I want the density of Al3InAs4 (Amm2) to come to 4.31 g/cm³, within 0.01 g/cm³, and I search for the biaxial strain in the (010) plane that achieves this with r2SCAN calculations in the unnamed code. Keep in mind that the calculations cover just -1.5, -1, -0.5 and 0 %. Values in between were not computed.

Starting at 0 %, I obtain 4.26 g/cm³. The value so far is too low. Since stretching a crystal usually lowers its density, I know which side to search on, and I try -0.5 % next. It gives 4.28 g/cm³. I moved in the right direction but fell short, so the next run is at -1.5 %, further on. It gives 4.34 g/cm³. The linear estimate from the last two runs is about -1.00 %. I use -1 %, the nearest available setting, which gives 4.31 g/cm³. This is within the tolerance of the target, so I stop here after four runs.

All runs from this section appear in the table below, in the same order as I made them.

\begin{tabular}{lr}
\hline
strain (\%) & density (g/cm³) \\
\hline
0 & 4.26 \\
-0.5 & 4.28 \\
-1.5 & 4.34 \\
-1 & 4.31 \\
\hline
\end{tabular}